Among 14 crystals of space group F-43m that contain silver, a crystal with a density of 7.986 g/cm³, within 0.300 g/cm³, is sought. Candidates are calculated one after the other with PBEsol in the unnamed code.

For all candidates, the mean atomic mass is known in advance. The values are given in the following table.

| candidate | mean atomic mass (u) |
|---|---|
| TiCu4Ag | 68.32 |
| Li2CdAg | 58.54 |
| Cu2AgBi | 110.99 |
| AlCu2Ag | 65.49 |
| Cr4InAgSe8 | 75.89 |
| InAgAu2 | 154.16 |
| Ag8SO3 | 78.58 |
| CsKAgSbCl6 | 61.43 |
| InCu4Ag | 79.48 |
| EuHfAgWO6 | 71.82 |
| InAgPdRe | 128.83 |
| TiAgPtRu | 112.97 |
| Ag8S3O | 81.26 |
| InFeAgPd | 96.24 |

Among crystals of space group F-43m that contain silver, a higher mean atomic mass has mostly been found together with a higher density in earlier results. The choice of the next candidate is guided by this.

A first calculation was made for TiCu4Ag, giving 8.761 g/cm³. The last result lies above the target, which points to a crystal with a lower mean atomic mass. CsKAgSbCl6, at 61.43 u, produces 3.496 g/cm³. Drawing a straight line through the last two results gives a mean atomic mass of about 67.31 u for the target. Among those left, AlCu2Ag (65.49 u) is nearest, and it yielded 8.075 g/cm³. The result matches the target, 7.986 g/cm³, and this crystal is accepted. The search is completed after three runs.